Tuning the minimum direct gap of ZrSi3O8 (Fmm2) by strain along [001] under uniaxial stress

Goal: a minimum direct gap of 5.24 eV for ZrSi3O8 (Fmm2), within 0.01 eV, by choice of strain along [001] under uniaxial stress. The runs are done with PBE in SIESTA. Only the settings -3, -2, -1 and 0 % are available for runs.

We start at 0 % and obtain 5.19 eV.

The first result, taken at an end of the range, was too low. This leaves only one direction open. Running with -2 % gives 5.28 eV.

The linear estimate from the last two runs is about -1.1 %. We use the closest setting, -1 %, and get 5.24 eV.

The value is close enough to the target, so the search ends after three runs.